## Selecting among crystals that contain zirconium by mean nearest-neighbour distance

Using PBEsol in GPAW, we calculate the mean nearest-neighbour distance of 15 crystals that contain zirconium one by one until a value of 1.930 Å, within 0.030 Å, is found.

The candidates and their known mean atomic mass are as follows.

```
candidate	structure	mean atomic mass (u)
Zr5Sb4	P6_3/mcm	104.8
ZrNbSi4	F222	49.4
ZrGeTe4	Cmc2_1	112.4
Zr3SiO8	Cmmm	35.8
ZrN	WC type	52.6
ZrIrMo2Si4	Pm	73.5
ScZr2Hf2AlN2	P3m1	79.9
ZrTi2	I4/mmm	62.3
ZrHfO4	P-42_1m	55.6
Zr3Al2MoN2	P3m1	56.5
Zr3HfO8	P-4m2	48.3
ZrHf2O6	C222	60.5
ZrSi2GeO8	C2	29.0
ZrNiGe2	Pmc2_1	73.8
ZrReSi	P-62m	101.8
```

Earlier results for crystals that contain zirconium show that those with a higher mean atomic mass mostly have a larger mean nearest-neighbour distance. This guides the choice of candidates.

1. As the first candidate, ZrNbSi4 has a mean nearest-neighbour distance of 2.593 Å.
2. To lower the result, we select ZrSi2GeO8, with a lower mean atomic mass of 29.0 u. Its value is 1.673 Å.
3. Linear estimation from the last two results points to a mean atomic mass of about 34.7 u. We take Zr3SiO8, whose mean atomic mass of 35.8 u is the closest available, and obtain 1.925 Å.

The search is thus complete after three runs, with this crystal as the result.